This search determined the pressure at which the volume per atom of SrLa2Sn3O9 (P-3m1) equalled 13.64 Å³ within 0.06 Å³, using PBEsol in SIESTA. Calculations could be carried out only at 0, 2.5, 5 and 10 GPa.

The search began at 5 GPa, where the calculation gave 14.19 Å³.

The result up to this point was too high. Because pressure lowers the volume per atom, the setting was changed to 10 GPa. This gave 13.67 Å³. This met the tolerance, and the search stopped after two runs.